Using PBE in the unnamed plane-wave code, I compute the density of one candidate after another among 12 crystals of space group Pm-3m until one is at 1.397 g/cm³ to within 0.100 g/cm³.

Known beforehand for all candidates: the mean atomic mass, as follows.

```json
[
  {"candidate": "Na3TeF", "mean atomic mass (u)": 43.11},
  {"candidate": "MgZn3O4", "mean atomic mass (u)": 35.56},
  {"candidate": "CaSn3Se4", "mean atomic mass (u)": 89.01},
  {"candidate": "ScTi3N3", "mean atomic mass (u)": 32.94},
  {"candidate": "Be", "mean atomic mass (u)": 9.01},
  {"candidate": "Ge4As", "mean atomic mass (u)": 73.09},
  {"candidate": "W", "mean atomic mass (u)": 183.84},
  {"candidate": "Zn", "mean atomic mass (u)": 65.38},
  {"candidate": "InTe4", "mean atomic mass (u)": 125.04},
  {"candidate": "Ga2P3", "mean atomic mass (u)": 46.47},
  {"candidate": "Sb", "mean atomic mass (u)": 121.76},
  {"candidate": "B5Br3", "mean atomic mass (u)": 36.72}
]
```

From what I have seen before for crystals of space group Pm-3m, the mean atomic mass and the density tend to rise together. I pick candidates on that basis.

1. Candidate 1 is ScTi3N3. Result: 4.802 g/cm³.
2. Above target. Next candidate: Be, mean atomic mass 9.01 u, which is lower. It gives 1.447 g/cm³.

Good enough: this crystal meets the target, and it took two runs.